## Locating a crystal with a specified electron affinity among films with (110) faces

To find a crystal among 10 films with (110) faces with an electron affinity of 1.435 eV, within 0.100 eV, the candidates were calculated one by one with revTPSS, using VASP. Prior to these calculations, r2SCAN had been used to relax the crystal structures.

Values of the band gap for all candidates came from earlier calculations and are shown below.

| candidate | crystal structure | film | band gap (eV) |
|---|---|---|---|
| AgInTe2(110) | I-42d | 9.1 Å | 1.2 |
| Al7As5P2(110) | – | 14 Å, P at the surface | 0.9 |
| InAs(110) | zinc blende | 4.3 Å | 1.6 |
| NaNO2(110) | Imm2 | 12.1 Å | 2.7 |
| HfSnO4(110) | I4_1md | 9.7 Å | 2.6 |
| CdGeAs2(110) | I-42d | 4.2 Å | 1.0 |
| MgTe2(110) | Pa-3 | 9.9 Å | 1.2 |
| SrMgSe2(110) | P4/mmm | 14.8 Å | 1.3 |
| Li2SiO3(110) | Cmc2_1 | 4.7 Å | 4.1 |
| LiCl(110) | rock salt | 14.3 Å | 5.5 |

Among films with (110) faces, earlier results had shown that a larger band gap was mostly accompanied by a smaller electron affinity. I used this to choose the next candidate.

For the first candidate, SrMgSe2(110), the calculation gave an electron affinity of 3.192 eV.

Since the result was too high, the next candidate was chosen with a larger band gap. This was Li2SiO3(110) (4.1 eV), which gave 1.442 eV.

This crystal therefore matched the target of 1.435 eV, and the search was complete after two runs.